**Finding the pressure that gives HfPtSe4 (P2/m) the volume per atom I want**

The question is at which pressure the volume per atom of HfPtSe4 (P2/m) reaches 20.1 Å³, within 0.2 Å³, and PBE+D3(BJ) calculations in GPAW are used to find it. Runs are only possible at 0, 2, 4, 6 and 8 GPa, so the answer has to come from one of those settings.

At 0 GPa, the first result is 22.4 Å³. Because pressure lowers the volume per atom, a result that is too high points toward 4 GPa. Running that setting gives 20.6 Å³. From a straight line through the last two runs, the target should be met at around 5.1 GPa. The closest setting is 6 GPa, and it gives 20.0 Å³. This is close enough to the target of 20.1 Å³, and the search ends after three runs.